### Screening crystals that contain molybdenum for a target density

Among 11 crystals that contain molybdenum, which one has a density of 8.08 g/cm³, to within 0.30 g/cm³? Candidates are calculated one after the other with r2SCAN in GPAW. For all candidates, the mean atomic mass is available in advance. The values are as follows.

```
candidate    structure  mean atomic mass (u)
In3WMo2O12        C2/m                 50.68
Ta5MoN6          P-6m2                 90.40
WMo7N8            P3m1                 60.47
CrMoN2           P-3m1                 43.99
Hf3Mo3C2N4        P3m1                 75.28
Nb2WMo2           R-3m                112.31
V2WMo          Heusler                 95.42
MoSe2           rutile                 84.63
WMo6C7           P-6m2                 60.26
Al3Mo3SiGe2         C2                 60.24
TaMo          I4_1/amd                138.45
```

Previous calculations on crystals that contain molybdenum show a tendency for the density to be higher when the mean atomic mass is higher. This tendency informs the choice of the next candidate. The first candidate is WMo7N8, whose density comes out as 9.99 g/cm³. This is too high, so a crystal with a lower mean atomic mass is chosen next: CrMoN2, with a mean atomic mass of 43.99 u. It gives 8.09 g/cm³. This crystal is therefore the one sought, and the search ends after two runs.